Target mean nearest-neighbour distance for WSnO5 (I4mm): search over pressure

For WSnO5 (I4mm), the pressure giving a mean nearest-neighbour distance of 1.854 Å within 0.001 Å is located by calculations with PBEsol in Quantum ESPRESSO 7.5. Calculations are available only at the following settings: 0, 1.5, 3 and 6 GPa.

At 0 GPa, the first run yields 1.859 Å. It is known that pressure usually brings the atoms closer together. As the value was too high, the search moved to 1.5 GPa, and the result was 1.854 Å. The result agrees with the target of 1.854 Å within the tolerance, so no further runs were made.